## Matching a required transverse speed of sound among crystals of three elements

Here the task is to find, among 11 crystals of three elements, a crystal with a transverse speed of sound of 5.9 km/s, within 0.1 km/s. The transverse speed of sound is calculated in MACE with MACE-MPA-0, candidate by candidate.

Below, each candidate is listed with its mean atomic mass, which is already known.

```
candidate         structure  mean atomic mass (u)
ZrAl2O5                Cmcm                    28
ScAgO3     cubic perovskite                    40
Ti3NbC4                R-3m                    36
Ga4InSb5                I-4                   100
LuAl2N3                Immm                    45
Y2PN                 P4/mmm                    56
LaGaGe                P-6m2                    94
NbMnP2                P-3m1                    52
AlGa2Sb3              I-4m2                    89
RuMo3N4               P-6m2                    56
ZrWN                   P3m1                    96
```

Earlier results for crystals of three elements show that those with a higher mean atomic mass mostly have a lower transverse speed of sound. This relation guides the choice among the candidates.

For LuAl2N3, the first candidate, the calculated transverse speed of sound is 4.2 km/s.

To raise the value, a crystal with a lower mean atomic mass is needed. Ti3NbC4, with 36 u, gives 5.9 km/s.

The value matches 5.9 km/s within the tolerance, so this is the crystal sought.